We search for the share of Sc replaced by Al that brings the Young's modulus of ScN (rock salt) to 398.3 GPa within 3.0 GPa, using PET-OMAD-S in UPET 0.3.1. Runs are available at 0, 25, 50, 75 and 100 % and at no other setting.

We start at 100 % and obtain 515.2 GPa. The opening run at the edge of the range returns a value above the target. That leaves settings on one side only, and 75 % comes next, with a result of 466.6 GPa. From the last two runs, a linear estimate puts the target at about 40 %. The run at 50 %, the nearest available setting, returns 406.8 GPa. The change points the right way but falls short. We go on to 25 % and obtain 398.2 GPa. This falls inside the tolerance, and no further run is needed.